Calculations with LDA in Quantum ESPRESSO are used to find the pressure at which SiGe (zinc blende) attains a lattice parameter a of 5.382 Å, to within 0.006 Å. Calculations are available only at the settings 0, 2, 4 and 6 GPa.

At 0 GPa, the initial run gives 5.496 Å. Physical reasoning fixes the next step. The present value is too high, and pressure usually shortens the lattice parameters, so the search continues with 2 GPa, giving 5.456 Å. The last two runs, joined by a straight line, point to roughly 5.7 GPa. At 6 GPa, the closest setting that can be used, the result is 5.385 Å. This is within the tolerance, and the search ends after three runs.